## GeC5 (P3m1): finding the biaxial strain in the (0001) plane that gives the wanted band gap

The task: find the biaxial strain in the (0001) plane at which GeC5 (P3m1) has a band gap of 1.22 eV, within 0.03 eV. We use r2SCAN in GPAW for each run. Pick from -1.2, 0, +1.2 and +2.4 %. Those are the only settings we can run.

Our first setting is +2.4 %. It gives 1.56 eV. Since the first setting was at the end of the list and gave a value that is too high, the remaining settings all lie on one side. We take +1.2 %. The result is 1.42 eV. From the last two runs, a linear estimate puts the target at about -0.5 %. We take 0 %, the closest available. It gives 1.21 eV. That falls within the tolerance. We are done after three runs.

The table below lists all of these runs, in the order they were made.

\begin{tabular}{lr}
\hline
strain (\%) & band gap (eV) \\
\hline
2.4 & 1.56 \\
1.2 & 1.42 \\
0 & 1.21 \\
\hline
\end{tabular}